Calculations with MACE-MPA-0 in MACE are used to find the biaxial strain in the (001) plane at which the strain normal to the plane of Sr3HfTi2O9 (Cmmm) equals −0.866 % to within 0.100 %. Within this work, runs are possible at -2, -1, +1 and +2 % and at no other settings.

A first run is made at +2 % and gives −1.094 %.

It is known that a crystal that is stretched in a plane usually gets thinner across it. With the present value too low, the next run therefore uses +1 %, which yields −0.566 %. The search ends without a match. Between +1 % and +2 %, which are neighbours among the available settings, the result passes the target of −0.866 %, yet both values stay outside the tolerance. Of the two, +2 % comes closest, at −1.094 %, and linear interpolation places the target near +1.6 %.